# The electron affinity of films that contain calcium and the search for a target value

This section identifies which of 8 films that contain calcium has an electron affinity of 2.30 eV, within 0.05 eV. We calculated candidates one by one with r2SCAN in the unnamed code. Before these calculations, the structures were relaxed with PBE.

The table below lists the band gap of each candidate from earlier calculations.

```
candidate           crystal structure                     film  band gap (eV)
CaZn2Sb2(10-11)                     –  14 Å, Zn at the surface          0.622
Ca2Zn3SnSb4(10-11)                  –  14 Å, Sn at the surface          0.658
CaLiAs(10-10)                   P-62m                   18.6 Å          1.226
Ca2MgZn3Sb4(10-11)                  –  14 Å, Mg at the surface          0.778
BaCaGa4P4(11-20)                P-3m1                    7.9 Å          0.299
Ca2Zn3CdSb4(10-11)                  –  14 Å, Cd at the surface          0.674
CaTiTeO2(11-20)                  P3m1                    5.5 Å          1.010
SrCaTi2O6(100)                  I-42m                    5.5 Å          3.553
```

Earlier results for films that contain calcium show that those with a larger band gap mostly have a smaller electron affinity. We used this to guide the choice.

For BaCaGa4P4(11-20), the first candidate, the electron affinity is 3.08 eV. To lower the result, we chose CaTiTeO2(11-20), whose band gap is larger (1.010 eV). This gives 3.50 eV. CaTiTeO2(11-20) does not follow the rule of thumb, since its result lies further from the target. The band gap is not the only factor. To lower the result, we chose SrCaTi2O6(100), whose band gap is larger (3.553 eV). This gives 2.30 eV. With 2.30 eV, SrCaTi2O6(100) meets the target. This took three runs.